12 crystals of three elements are candidates. Goal: minimum direct gap 2.53 eV within 0.20 eV. The minimum direct gap of each is computed in turn with LDA in SIESTA 5.4.2.

Formation energy from earlier calculations, by candidate:

```
candidate	structure	formation energy (eV/atom)
Zn6SeS5	P3m1	-0.814
TiSi2O6	C222	-3.169
HfSiO4	Cmmm	-3.400
CsLiSe	P4/nmm	-1.386
CaMgS2	P4/mmm	-2.014
GaAgTe2	I-42d	-0.136
Ca2In2O5	Pmm2	-2.454
Pb8Se5S3	P2/m	-0.631
ZrHfO4	I4_1/a	-3.981
Ba3P2O8	R-3m	-3.314
PtSn2S6	P-3m1	-0.535
Sr3SeS2	P-3m1	-2.399
```

Guide for the choice: in earlier results on crystals of three elements, those with a higher formation energy mostly had a smaller minimum direct gap.

GaAgTe2 is calculated first: 0.27 eV.

Below target. CaMgS2, whose formation energy is lower at -2.014 eV/atom, gives 2.29 eV.

From a straight line through the last two points, the target corresponds to a formation energy of about -2.237 eV/atom. Sr3SeS2, at -2.399 eV/atom, comes nearest among those left and yields 2.65 eV.

This crystal is the one sought. Search complete.